# Finding the biaxial strain in the (100) plane that gives MgZnO2 (P-4m2) the wanted in-plane stress

At which biaxial strain in the (100) plane does the in-plane stress of MgZnO2 (P-4m2) come to -1.8 GPa, within 0.3 GPa? We answer this with PET-OMat-S+D3(BJ) calculations in UPET. The workflow supports runs at -1.6, -0.8, +0.8 and +1.6 % and at no other settings.

To begin with, we calculate at -1.6 % and get -3.4 GPa. With the value too low at this point, the physics helps: more stretching needs more tensile stress. Following that, the next setting is +0.8 %, which gave 1.7 GPa. A straight line through the last two runs reaches the target at about -0.85 %. The nearest available setting is -0.8 %, which gives -1.7 GPa. With that, the result is within the tolerance and the search is done.